The aim is to find, among 13 crystals of three elements, a crystal with a maximum zone-centre phonon frequency without LO shift of 529.68 cm⁻¹ within 30.00 cm⁻¹. Candidates are calculated one after another with PBEsol in the unnamed code. The mean nearest-neighbour distance of each candidate is known from earlier calculations and is listed below.

```
candidate           mean nearest-neighbour distance (Å)
NbCo6Mo (P4/mmm)                                  2.507
Ba3P2O8 (R-3m)                                    1.806
SnSeO4 (Pnma)                                     1.757
CsNO (Amm2)                                       1.867
GaAgO2 (R-3m)                                     2.017
MgCrO2 (R-3m)                                     2.077
CuAuTe2 (R-3m)                                    2.744
ZrSO (P4/nmm)                                     2.356
NbNi4P2 (P4_2/mnm)                                2.254
NbCo6Mo (P-6m2)                                   2.454
In3CuAg (P3m1)                                    2.774
InTlTe2 (I4/mcm)                                  3.008
Cd4Bi2O (I4/mmm)                                  2.502
```

Earlier results indicate that, for crystals of three elements, the maximum zone-centre phonon frequency without LO shift is mostly lower where the mean nearest-neighbour distance is larger. The choice of candidates follows this pattern.

The search begins with NbNi4P2. Its maximum zone-centre phonon frequency without LO shift is 435.88 cm⁻¹. The result lies below the target. The next candidate therefore has a smaller mean nearest-neighbour distance: MgCrO2, at 2.077 Å, which gives 527.53 cm⁻¹. That matches the target of 529.68 cm⁻¹, so this is the crystal that was sought.